The search covers 11 crystals that contain gallium. Volume per atom is calculated successively with MACE-MPA-0 in MACE until a value within 0.600 Å³ of 28.029 Å³ is found.

Each candidate is listed with its known mean atomic mass.

```json
[
  {"candidate": "GaAs", "structure": "R-3m", "mean atomic mass (u)": 72},
  {"candidate": "Ga3CuP2S2", "structure": "P-4m2", "mean atomic mass (u)": 50},
  {"candidate": "Al2GaAsN2", "structure": "P2_1", "mean atomic mass (u)": 38},
  {"candidate": "Mg6ScAl2GaO12", "structure": "Pm", "mean atomic mass (u)": 23},
  {"candidate": "Ga4SiO8", "structure": "C2/m", "mean atomic mass (u)": 33},
  {"candidate": "AlGa3Sb2As2", "structure": "R3m", "mean atomic mass (u)": 79},
  {"candidate": "GaIn5As6", "structure": "Pmm2", "mean atomic mass (u)": 91},
  {"candidate": "NbGaO4", "structure": "C2/m", "mean atomic mass (u)": 38},
  {"candidate": "AlGa3InBP6", "structure": "P1", "mean atomic mass (u)": 46},
  {"candidate": "BaHfGa2O6", "structure": "P4/mmm", "mean atomic mass (u)": 55},
  {"candidate": "AlGa7N8", "structure": "P-4m2", "mean atomic mass (u)": 39}
]
```

Earlier results for crystals that contain gallium show that those with a higher mean atomic mass mostly have a larger volume per atom. This guides the choice of candidates.

The search starts with Ga3CuP2S2, which gives 20.088 Å³. Since the value is below the target, AlGa3Sb2As2 is chosen for its higher mean atomic mass (79 u). Result: 26.780 Å³. A straight line through the last two results puts the target at a mean atomic mass of about 84 u. Of the candidates left, GaIn5As6 comes nearest, at 91 u, and it gives 28.729 Å³. The search ended without a match. Based on the results so far and the rule that guided the search, the wanted crystal should have a mean atomic mass between 79 u and 91 u. None of the untried candidates lies in that range. The closest result was that of GaIn5As6, at 28.729 Å³.